# Locating a target change in volume per atom for ZnTe (zinc blende) by scanning the pressure

Using LAMMPS 22 Jul 2025 at the bond-order level, we search for the pressure that brings the change in volume per atom of ZnTe (zinc blende) to −2.4 % within 0.1 %. We considered exclusively the values 0.5, 1, 1.5 and 2 GPa.

Starting from 0.5 GPa, the result is −0.8 %. An initial calculation at the limit of the range gave a value above the target. Only settings in one direction are therefore left, and 1 GPa follows with −1.6 %. A straight line through the last two runs reaches the target near 1.50 GPa. The nearest available setting, 1.5 GPa, gives −2.4 %. The result agrees with the target of −2.4 % within the tolerance, and the search is complete.